The question addressed is which of 11 crystals of space group P3m1 that contain sulfur has a density of 6.271 g/cm³, within 0.100 g/cm³. The density is calculated one candidate at a time with MACE-MPA-0 in MACE. Known values of the mean atomic mass are available for every candidate, as listed here.

| candidate | mean atomic mass (u) |
|---|---|
| MgCdS2 | 50 |
| GaCuS2 | 49 |
| MgHg3S2O2 | 90 |
| ZnPb2S3 | 96 |
| Zn3Pb3SeS5 | 88 |
| MgZnHgS3 | 64 |
| Cd6TeSe2S3 | 88 |
| ZnHgTeS | 106 |
| Mg8TeSe3S4 | 43 |
| CaZn2HgS4 | 62 |
| Zn6TeSe4S | 72 |

For crystals of space group P3m1 that contain sulfur, it is known from earlier results that a higher mean atomic mass mostly goes with a higher density. Candidates are chosen with this in mind.

A first calculation was made for Zn3Pb3SeS5, giving 5.356 g/cm³. Since the result was too low, ZnHgTeS was chosen next for its higher mean atomic mass of 106 u. A value of 6.225 g/cm³ was obtained. This crystal is therefore taken to be the one sought, and the search is concluded after two runs.